### Finding the biaxial strain in the (0001) plane that gives MgZn3Te2Se2 (P3m1) the wanted volume per atom

We look for the biaxial strain in the (0001) plane at which MgZn3Te2Se2 (P3m1) has a volume per atom of 27.444 Å³, within 0.040 Å³, and run AM05 calculations in SIESTA to find it. The workflow accepts only 0, +0.8, +1.6 and +2.4 % as settings, so the answer has to come from this list.

We start at 0 % and get 27.176 Å³. So far the result is too low. We know that stretching a crystal usually gives it more volume, so the next run uses +0.8 % and gives 27.460 Å³. That is close enough to the target of 27.444 Å³, and the search ends.